## Exercise: choosing among crystals of two elements by minimum direct gap

Problem: 8 crystals of two elements are candidates for a minimum direct gap of 0.77 eV, within 0.10 eV. We calculate them one by one with PBEsol+D3(BJ) in VASP 6.6.1. The structures had been relaxed beforehand with a different method, r2SCAN.

For each candidate, the mean atomic mass is given:

| candidate | structure | mean atomic mass (u) |
|---|---|---|
| MgH2 | rutile | 8.77 |
| SiC | P6_3mc | 20.05 |
| CuP2 | P2_1/c | 41.83 |
| Mg2C | antifluorite | 20.21 |
| ZnSe | wurtzite | 72.18 |
| BaSi2 | Pnma | 64.50 |
| Cu2S | P4_32_12 | 53.05 |
| Al2O3 | R-3c | 20.39 |

Earlier results for crystals of two elements show mean atomic mass and minimum direct gap mostly moving in opposite directions: a higher mean atomic mass, a smaller minimum direct gap. The next candidate is chosen accordingly. Candidate 1 is SiC, which gives 3.23 eV. To bring the value down, we choose a higher mean atomic mass. Cu2S has 53.05 u and gives 0.83 eV. Cu2S meets the target with 0.83 eV, after two runs.